Setting the density of states near the Fermi level of ZnAl2 (CdI2 type) by thickness of a film with (10-10) faces

Which thickness of a film with (10-10) faces gives ZnAl2 (CdI2 type) a density of states near the Fermi level of 0.337 states/eV per atom? A deviation of up to 0.005 states/eV per atom is accepted. The density of states near the Fermi level is calculated with PBE+D3 in VASP 6.6.1. PBEsol was used for the relaxation that preceded these calculations. Runs are possible only at 7.3, 9.7, 12.1 and 14.5 Å.

A first calculation at 12.1 Å gives 0.349 states/eV per atom.
The result lies above the target. Which way to move is not yet clear, so a second run follows at 7.3 Å. It gives 0.427 states/eV per atom.
The last step went the wrong way. So we try 14.5 Å, on the other side, and get 0.335 states/eV per atom.
Close enough to the target of 0.337 states/eV per atom. The search ends after three runs.